For CoMo2 (fluorite), which pressure gives a mean nearest-neighbour distance of 2.4395 Å, within 0.0010 Å? I find out by running PBEsol calculations in VASP 6.6.1. Keep in mind that the calculations cover just 0, 1.5, 3, 4.5 and 6 GPa. Values in between were not computed.

I start at 0 GPa and get 2.4542 Å. With the value too high, I look at what we know: pressure usually brings the atoms closer together. This points me to 3 GPa, and that run gives 2.4439 Å. Drawing a straight line through the last two results, I expect the target near 4.3 GPa. I run the closest available setting, 4.5 GPa, and get 2.4389 Å. The result lies within the tolerance, so I am done after three runs.

I summarize the runs described so far in this table, keeping the order in which they were done.

```
pressure (GPa)  mean nearest-neighbour distance (Å)
0                                            2.4542
3                                            2.4439
4.5                                          2.4389
```